We calculate the ionisation energy of 12 films with (110) faces one after the other with HSE06 in VASP, until a value lies within 0.10 eV of 8.95 eV. The structures had been relaxed with PBE before these calculations.

For each candidate, the band gap is known from earlier calculations:

| candidate | crystal structure | film | band gap (eV) |
|---|---|---|---|
| ZrO2(110) | I4_1/amd | 7.1 Å | 4.789 |
| GaN(110) | zinc blende | 6.4 Å | 2.664 |
| InN(110) | zinc blende | 8.9 Å | 1.103 |
| ZnSnSb2(110) | I-42d | 4.5 Å | 1.054 |
| In2SbP(110) | – | 8 Å, Sb at the surface | 1.262 |
| HgSe(110) | zinc blende | 4.4 Å | 1.890 |
| Ge2N2O(110) | Imm2 | 8.8 Å | 2.972 |
| HfSiO4(110) | F-43m | 5.9 Å | 6.133 |
| BSb(110) | – | 8 Å, Sb at the surface | 0.962 |
| AlP(110) | zinc blende | 11.7 Å | 1.996 |
| BP(110) | zinc blende | 6.4 Å | 1.448 |
| CdTe(110) | zinc blende | 4.7 Å | 2.712 |

The search draws on a trend seen earlier for films with (110) faces: a larger band gap mostly comes with a higher ionisation energy.

For AlP(110), the first candidate, the ionisation energy comes out at 6.22 eV. That is too low, so a crystal with a larger band gap comes next: HfSiO4(110), with a band gap of 6.133 eV. It gives 8.90 eV. This is the crystal the search was looking for.